The aim is to find which of 8 lead-doped crystals has a maximum gap near the Fermi level of 0.46 eV, within 0.06 eV. The maximum gap near the Fermi level is calculated with r2SCAN in the unnamed code, one candidate at a time.

The table below gives the distance to the site's neighbours of each candidate, taken from earlier calculations.

```
candidate   crystal structure                      defect  mean distance to neighbours (Å)
Cu2ZnSnSe4              I-42m  Pb-doped, cell of 40 atoms                            2.712
AlIn4Sb5                   Cm  Pb-doped, cell of 30 atoms                            2.965
ZnGeAs2                 I-42d  Pb-doped, cell of 40 atoms                            2.672
InS                      Pnnm  Pb-doped, cell of 32 atoms                            2.790
Ga2InN3                  P3m1  Pb-doped, cell of 36 atoms                            2.187
Ca2SnO4                  Pbam  Pb-doped, cell of 28 atoms                            2.199
ScN               zinc blende  Pb-doped, cell of 32 atoms                            2.353
Zn2GaNO2               Cmc2_1  Pb-doped, cell of 36 atoms                            2.217
```

The search is guided by a trend seen in earlier results for lead-doped crystals, where a larger distance to the site's neighbours mostly comes with a smaller maximum gap near the Fermi level.

The first calculation, for Pb-doped AlIn4Sb5, yields a maximum gap near the Fermi level of 0.27 eV. Since the last result is too low, Pb-doped Cu2ZnSnSe4 is chosen next for its smaller distance to the site's neighbours of 2.712 Å. The calculation gives 0.27 eV. As the result falls short of the target, we turn to a crystal with a smaller distance to the site's neighbours, namely Pb-doped ZnGeAs2 (2.672 Å), which yields 0.47 eV. Its result matches the target of 0.46 eV within the tolerance, so the search stops after three runs with this crystal.